Locating the biaxial strain in the (010) plane at which ScTaPb2O6 (Amm2) attains a given maximum zone-centre phonon frequency without LO shift

We sought the biaxial strain in the (010) plane at which the maximum zone-centre phonon frequency without LO shift of ScTaPb2O6 (Amm2) reaches 666.69 cm⁻¹ to within 3.00 cm⁻¹, using SevenNet-l3i5 calculations in SevenNet. Runs are available at 0, +1.2, +2.4 and +3.6 % and at no other settings.

An initial calculation at +1.2 % returned 684.96 cm⁻¹. As this exceeds the target and the direction of change was not yet known, we performed a further calculation at +3.6 %, which yielded 655.49 cm⁻¹. From a linear estimate through the last two runs, the target should be reached at roughly +2.7 %. At +2.4 %, the closest accessible setting, the value was 666.42 cm⁻¹. With this value inside the tolerance, the search was concluded.